Strain along [111] under uniaxial stress required for a target uniaxial stress in GaSb (zinc blende)

The aim was a uniaxial stress of 1.29 GPa for GaSb (zinc blende), with a tolerance of 0.30 GPa, reached by varying the strain along [111] under uniaxial stress. All runs were done in VASP 6.6.1 at the PBEsol level. Runs were available for -3, -1.5, +1.5 and +3 %, and only for these.

The run at -1.5 % came first and yielded -1.36 GPa.

+3 % was run next and gave 2.72 GPa. It lay on the side indicated by physics, since more stretching needs more tensile stress and the value so far had been too low.

The straight line through the last two points crossed the target at about +1.4 %. At +1.5 %, the nearest setting, the result was 1.36 GPa.

The search ended here, since the result was within the tolerance.

All runs are collected in the table below, in the sequence in which they were performed.

```
strain (%)  uniaxial stress (GPa)
-1.5                        -1.36
3                            2.72
1.5                          1.36
```